Exercise: the share of Te replaced by Se that gives AlTe (single layer) a chosen lattice parameter b

Problem: for AlTe (single layer), which share of Te replaced by Se brings the lattice parameter b to 23.82 Å within 0.08 Å? Each trial is a PET-MAD-S 1.6 calculation in UPET. We may compute the crystal at 0, 16.7, 50, 83.3 and 100 % and at no other setting.

We begin at 83.3 % and obtain 22.55 Å.

Too low. A single run does not tell the direction, so we try 50 % as well and get 22.95 Å.

Still short of the target in the right direction, we move further to 0 %. It yields 23.80 Å.

Close enough to 23.82 Å, within the tolerance. Done.